This section determines the share of Zn replaced by Cd at which Mg2Zn3O5 (Imm2) attains a formation energy of -1.85 eV/atom, within 0.02 eV/atom, using r2SCAN calculations carried out in VASP 6.6.1. Calculations are available at 0, 33.3, 66.7 and 100 % and at no other settings.

A first calculation is made at 0 % and returns -2.16 eV/atom. The first run was placed at one end of the range of settings, and its result came out too low. Only settings on one side are left to try, so the search moves to 66.7 %, which gives -1.95 eV/atom. A linear estimate from the last two results puts the target near 98 %. The closest setting that can be used is 100 %, where the result is -1.85 eV/atom. The target of -1.85 eV/atom is thereby met within the tolerance, after three runs in all.